# Matching a desired volume per atom among crystals of space group Pmm2

Among 15 crystals of space group Pmm2, the search looks for one whose volume per atom comes to 28.64 Å³, give or take 0.60 Å³, calculating candidates one by one with PBEsol in SIESTA 5.4.2. The following table gives the known mean atomic mass for every candidate.

```
candidate     mean atomic mass (u)
LaGaPt2Ge                    134.3
Al2In2As3P                    67.4
Al4As3P                       45.5
AlIn2BSb4                     94.3
AlGaSbAs                      73.3
Ge2SnAs                       84.7
CaMn2CdBi4                   137.3
GaIn7N8                       61.6
GaTlAsP                       95.0
Zn2Cd2GeSnO8                  48.2
ZnCdTeSe                      96.1
TiTaV2Si4                     55.4
GaCu6Si                       59.9
BaZr2SnO6                     53.4
Sr2Ag2SiGe                    81.9
```

Earlier results for crystals of space group Pmm2 offer a useful guide: among them, a higher mean atomic mass mostly goes with a larger volume per atom. That pattern shapes the choice of which candidate to try.

The search starts with GaTlAsP, which gives 25.22 Å³. The value lies below the target. A higher mean atomic mass is needed, and ZnCdTeSe, with 96.1 u, gives 28.47 Å³. That is within the tolerance, so this crystal is the one the search was looking for, found after two runs.